Adjusting biaxial strain in the (11-20) plane to reach a set strain normal to the plane for InAs (wurtzite)

Calculations with LDA in GPAW 26.7.0 are used to find the biaxial strain in the (11-20) plane at which the strain normal to the plane of InAs (wurtzite) equals 1.0 % to within 0.2 %. Runs can only be made at the following settings: -2.4, -1.2, +1.2 and +2.4 %.

At +1.2 %, the first calculation yields -0.9 %. Status: the value is too low. It is known that a crystal that is stretched in a plane usually gets thinner across it. Setting -2.4 % lies on the side this indicates, and its result is 2.2 %. A straight line through the two latest points meets the target near -1.0 %, so -1.2 % is chosen. Result: 1.0 %. This agrees with the target within tolerance, which ends the search.

For reference, the following table gives every run made so far, in chronological order.

| strain (%) | normal strain (%) |
|---|---|
| 1.2 | -0.9 |
| -2.4 | 2.2 |
| -1.2 | 1.0 |